Runs with PBEsol in Quantum ESPRESSO determine at which strain along [001] under uniaxial stress the transverse strain of Sc2InN3 (I4/mmm) equals 0.65 %, within 0.06 %. The search is limited to the settings -2.4, -1.2, +1.2 and +2.4 %.

A first run at +1.2 % returns -0.28 %. The value so far is too low. Since a crystal that is stretched in one direction usually shrinks across it, the search moves to -1.2 %, which gives 0.32 %. A straight line through the two latest results meets the target near -2.5 %, so the next run uses -2.4 % and returns 0.66 %. The run at -2.4 % gives 0.66 %, which meets the target of 0.65 %. The search takes three runs.